For WS2 (single layer), I determine with GFN1-xTB calculations in tblite the biaxial strain in its plane at which the band gap comes to 1.4 eV within 0.1 eV. The settings available to me were -1.5, 0, +1.5 and +3 %, and I have no results in between.

The initial run at 0 % gives a value of 2.2 eV. Since the result is too high and one run does not indicate the direction, I add a run at +3 %, which gives 1.4 eV. The result agrees with 1.4 eV within the tolerance, which concluded the search. In total I made two runs.